The question is at which strain along [1-100] under uniaxial stress the band gap of MgTe (wurtzite) reaches 3.245 eV, within 0.006 eV, and HSE06@PBE calculations in GPAW are used to find it. The geometries used here come from an earlier relaxation with PBEsol. The calculations can only be done at 0, +1, +2 and +3 %, not at values in between.

A first calculation at 0 % comes out at 3.280 eV.

The first run used the setting at the very end of the range, and its result was too high, so the search continued with the settings on the only side left, beginning with +1 %. It gave 3.245 eV. This is close enough to the target of 3.245 eV, and the search ends after two runs.